### VCoO4 (Cmmm): matching a target density through the biaxial strain in the (100) plane

In this example we wanted to know at which biaxial strain in the (100) plane the density of VCoO4 (Cmmm) reached 5.160 g/cm³, within 0.020 g/cm³. We answered this with PET-MAD-S 1.6 calculations in UPET. We could only run calculations at -2, -1, 0, +1 and +2 %, so we limited the search to these settings.

The first run, at 0 %, gave 5.336 g/cm³. We were too high at this stage. Since stretching a crystal usually lowers its density, we moved to +1 %, on the side that should correct this. That run gave 5.246 g/cm³. The last two runs defined a straight line, which met the target at about +2.0 %. We chose +2 % as the nearest setting, and it gave 5.160 g/cm³. That was close enough, and the search ended here.